Here the biaxial strain in the (001) plane is varied until the mean nearest-neighbour distance of ZrHfO4 (Cmmm) lies within 0.001 Å of 2.102 Å. Every run uses PBE and the program CP2K. The settings at which a run can be made are 0, +0.5, +1 and +1.5 %, and none besides.

A first calculation at +0.5 % yields 2.099 Å. Our value is too low at this stage. Since stretching a crystal usually moves its atoms apart, the next setting to try is +1 %, and it gives 2.102 Å. That result is close enough to the target of 2.102 Å, and the search ends after two runs.